This section searches 11 crystals of space group Cm for one whose effective electron mass is 0.279 mₑ, within 0.010 mₑ. Each candidate is calculated separately with r2SCAN in the unnamed plane-wave code. Structural relaxation preceded these calculations and was performed with PBE. The band gap of each candidate, known from earlier calculations, is listed in the following table.

| candidate | band gap (eV) |
|---|---|
| GaInO3 | 1.71 |
| Mg3ZnCd2Hg2Se8 | 1.21 |
| Al2Ga2InAs2P3 | 1.58 |
| AlGa2In3N6 | 0.92 |
| In2SiGeO7 | 2.86 |
| Na4SiGeS4O2 | 3.06 |
| HfGe2SnO8 | 2.74 |
| MgZnO2 | 2.37 |
| Al2SiGeO7 | 4.17 |
| Ga2SiGeO7 | 3.15 |
| AlGa2InO6 | 2.78 |

Previous results for crystals of space group Cm show band gap and effective electron mass rising together in most cases, those with a larger band gap having a larger effective electron mass. This was used to direct the search. The first candidate is In2SiGeO7, with a calculated effective electron mass of 0.307 mₑ. Since the result is too high, HfGe2SnO8 is chosen next for its smaller band gap of 2.74 eV. Its calculated value is 0.351 mₑ. HfGe2SnO8 does not follow the rule of thumb, as its result lies further from the target. Factors other than the band gap thus contribute. The search proceeds. To lower the result, a candidate with a smaller band gap is selected: MgZnO2 (2.37 eV), giving 0.289 mₑ. This crystal is therefore the one sought.